Finding a crystal with a set minimum direct gap among crystals of space group R3

We search 12 crystals of space group R3 for a minimum direct gap of 5.133 eV within 0.200 eV, calculating each candidate separately with G0W0@PBE in VASP. The calculations start from structures already relaxed with PBE. The mean atomic mass is available in advance for every candidate and appears in the table below.

| candidate | mean atomic mass (u) |
|---|---|
| LaAl3O6 | 32 |
| ScAlGaInS6 | 45 |
| Li2PbTeO6 | 44 |
| TaNbCu2O6 | 50 |
| YGa2BiO6 | 53 |
| ScGa2BiO6 | 49 |
| Mg2SiGeO6 | 25 |
| Li2GeTeO6 | 31 |
| ScAl5N6 | 22 |
| MgHfZnSiO6 | 39 |
| LaGa2BiO6 | 58 |
| Li3SI | 36 |

The search draws on a trend from earlier results: crystals of space group R3 with a higher mean atomic mass mostly have a smaller minimum direct gap.

First, we calculate Li2GeTeO6 and obtain 3.516 eV.

That is too low, so the next candidate has a lower mean atomic mass: ScAl5N6, at 22 u. It gives 5.211 eV.

This crystal reaches the target of 5.133 eV within the tolerance, and the search stops.